# Fe2Ni (I4/mmm): thickness of a film with (001) faces required for a given net spin moment per atom

For Fe2Ni (I4/mmm), the thickness of a film with (001) faces giving a net spin moment per atom of 1.991 μB, to within 0.008 μB, was sought through a series of calculations with PBE in FLEUR. The available settings were limited to 5.6, 11.1, 16.7 and 22.2 Å, and no runs were made at other values.

Starting at 5.6 Å, the calculation returned 2.101 μB. At the outermost setting, the first run had returned a value above the target. The search continued on the one remaining side with 11.1 Å, which gave 1.992 μB. The target of 1.991 μB was thereby met within the tolerance, and the search ended after two runs.